The band gap of LuTa2InO8 (P2) depends on the biaxial strain in the (001) plane. Using LDA in the unnamed code, we search for the setting that brings it to 3.67 eV, within 0.01 eV. Only the settings -1.5, 0, +1.5 and +3 % can be used in the calculations.

Starting at +3 %, the value comes out as 3.57 eV. An extreme setting was tried first. Its result falls short of the target, which leaves settings on one side only. Next: +1.5 %, with 3.62 eV. A straight line through the last two runs reaches the target at about 0.0 %. The nearest available setting is 0 %, which gives 3.65 eV. A linear estimate from the last two runs places the target near -1.0 %. We therefore run at -1.5 %, the closest setting available, and obtain 3.67 eV. With this value the target of 3.67 eV is met within the tolerance, and the search is finished.